The aim is to identify the biaxial strain in the (001) plane for which the volume per atom of InAlSb2 (I-42d) equals 32.10 Å³ to within 0.04 Å³. This is addressed by calculations with UPET at the PET-MAD-S 1.6+D3(BJ) level. The set of settings for which runs are possible is limited to 0, +1, +2 and +3 %.

A first run at +1 % gives 31.84 Å³. It is known that stretching a crystal usually gives it more volume. With the value so far too low, +2 % was therefore calculated next, giving 32.09 Å³. This result meets the target within the tolerance. The search was accordingly concluded, two runs having been made in all.